**Zr4VC5 (R-3m): biaxial strain in the (0001) plane required for a given mean nearest-neighbour distance**

This search determined the biaxial strain in the (0001) plane at which the mean nearest-neighbour distance of Zr4VC5 (R-3m) equalled 2.264 Å within 0.002 Å, using PBEsol in VASP 6.6.1. The available settings were limited to -1.5, -0.75, 0, +0.75 and +1.5 %, and no runs were made at other values.

Starting at 0 %, the calculation returned 2.271 Å. -1.5 % was tried next and gave 2.255 Å. It had been chosen because the value was too high and because stretching a crystal usually moves its atoms apart. The straight line through the two most recent results crossed the target near -0.66 %. At -0.75 %, the nearest available setting, the result was 2.263 Å. The target of 2.264 Å was thereby met within the tolerance, and the search ended after three runs.

All runs were recorded in the table below, in the order in which they were carried out.

```
strain (%)	mean nearest-neighbour distance (Å)
0	2.271
-1.5	2.255
-0.75	2.263
```